At which strain along [0001] under uniaxial stress does the transverse strain of AlGaSbAs (R3m) reach -0.377 %, within 0.040 %? This section answers the question with PBEsol calculations in GPAW. Calculations are available only at -2, -1, +1 and +2 %.

The initial run is made at -1 % and gives 0.211 %. So far the value is too high. It is known that a crystal that is stretched in one direction usually shrinks across it. The next run accordingly used +1 % and obtained -0.201 %. From a linear estimate through the last two points, the target lies at about +1.9 %. The next run therefore uses +2 % and gives -0.390 %. This lies within the tolerance, and the search ends after three runs.